I search for the pressure that gives SiGe (zinc blende) a mean nearest-neighbour distance of 2.37 Å (tolerance 0.01 Å), calculating with PBE in CP2K. Runs are possible at 0, 2, 4 and 6 GPa only, so I have to work with those points.

Starting point: 0 GPa, giving 2.43 Å.

Pressure usually brings the atoms closer together. With the current value too high, that points me to 4 GPa, and the run there gives 2.39 Å.

The linear estimate from the last two runs is about 6.0 GPa. Nearest setting available: 6 GPa. Result: 2.37 Å.

This is close enough to 2.37 Å, and the search ends.